# Searching point defects in crystals that contain sulfur for a wanted change in volume per atom

To find which of 13 point defects in crystals that contain sulfur has a change in volume per atom of -0.463 %, within 0.100 %, we run PBE+D3(BJ) calculations in the unnamed code on one candidate at a time. We start from the distance to the site's neighbours values of the candidates, which come from earlier calculations:

```
candidate,crystal structure,defect,mean distance to neighbours (Å)
TaMoSe2S2,P3m1,"P-doped, cell of 24 atoms",2.425
HfSeS,Cm,16.7% Sb,2.879
TiSnSe3S,Pm,12.5% Sc,2.659
TaS2,P6_3/mmc,2.78% Cl,2.571
ZrTiSe2S2,P3m1,"Br-doped, cell of 24 atoms",2.684
W2SeS3,P3m1,"V-doped, +1% biaxial strain in the (0001) plane, cell of 24 atoms",2.367
ReW3S8,Pmm2,6.25% Cl,2.672
WS2,R3m,"As-doped, cell of 36 atoms",2.544
NbMoS4,P-6m2,"25% N, +3% biaxial strain in the (0001) plane",2.084
ZrSn2SeS5,P3m1,5% As,2.733
Nb2W2Se3S5,P3m1,"Br-doped, cell of 36 atoms",2.630
GaS,P6_3mc,"Bi-doped, cell of 48 atoms",2.746
WMo3SeS7,P3m1,"P-doped, cell of 48 atoms",2.419
```

In earlier results for point defects in crystals that contain sulfur, the change in volume per atom mostly rises with the distance to the site's neighbours, so a larger distance to the site's neighbours points to a larger change in volume per atom. This guides our choice.

We start with NbMoS4 with 25% N. Its change in volume per atom comes out as -7.899 %. That is too low, so the next crystal should have a larger distance to the site's neighbours: ReW3S8 with 6.25% Cl, with 2.672 Å. It gives 1.968 %. Draw a straight line through the last two results: it reaches the target at a distance to the site's neighbours of about 2.527 Å. Among those left, As-doped WS2 with 2.544 Å is nearest. Its result is -0.480 %. This is the crystal we were looking for.